Which of 9 crystals of three elements reaches a longitudinal speed of sound of 5.93 km/s? A deviation of up to 0.20 km/s is accepted. The candidates are calculated one after the other, using PET-MAD-S 1.6 in UPET.

Known values of the mean nearest-neighbour distance from earlier calculations are listed for all candidates.

```
candidate  structure  mean nearest-neighbour distance (Å)
LiInTe2         P3m1                               2.7298
MgBe7C4        P-43m                               1.9172
LiIn2Rh      Heusler                               2.7964
ZnSiN2          R-3m                               1.9835
Al7As6P           R3                               2.4312
Mg3BiH3        Pm-3m                               2.6681
SiGe4C7           Cm                               1.7451
TaNbC2          P2/m                               2.2261
Cu4Br3Cl       Pm-3m                               2.6397
```

Guide for the search: earlier results for crystals of three elements. In these, the longitudinal speed of sound is mostly lower where the mean nearest-neighbour distance is larger.

The first candidate is LiInTe2. Its longitudinal speed of sound comes out as 2.73 km/s. The last result is too low. A crystal with a smaller mean nearest-neighbour distance is next. This is TaNbC2, with a mean nearest-neighbour distance of 2.2261 Å. It gives 6.09 km/s. The tolerance is met. This crystal is the result of the search.